### Picking a crystal by its formation energy from crystals that contain barium

One of 14 crystals that contain barium is wanted whose formation energy is -3.0286 eV/atom within 0.1000 eV/atom. The formation energy comes from LAK runs in VASP, one crystal per run.

The table gives the known mean atomic mass of every candidate.

```
candidate                  mean atomic mass (u)
BaCaZr2O6 (P4/mmm)                         45.6
BaSrAgSbO6 (I-4)                           55.1
BaMgGe (P4/nmm)                            78.1
BaTiO3 (R3m)                               46.6
BaTi2PbO6 (P4/mmm)                         53.6
BaTiS3 (P3m1)                              56.3
Ba3Sc2O5F2 (I4/mmm)                        51.7
BaMgC2O6 (R-3m)                            28.2
CsBaH3 (cubic perovskite)                  54.7
K2BaGeO4 (I-4)                             44.0
BaPbO3 (cubic perovskite)                  78.5
BaTiTe3 (P3m1)                            113.6
BaSrScSbO6 (R3)                            48.8
Ba2ZrO4 (I4/mmm)                           61.4
```

Guide for the choice: in earlier results for crystals that contain barium, the formation energy was mostly higher where the mean atomic mass was higher. We start with BaTiO3 and obtain -3.4545 eV/atom. Since that is too low, CsBaH3, with a higher mean atomic mass of 54.7 u, is next. Result: -0.4303 eV/atom. Linear estimate: mean atomic mass ≈ 47.7 u. Closest remaining candidate: BaSrScSbO6, at 48.8 u. Result: -3.0336 eV/atom. The crystal fits the target -3.0286 eV/atom. The search is finished.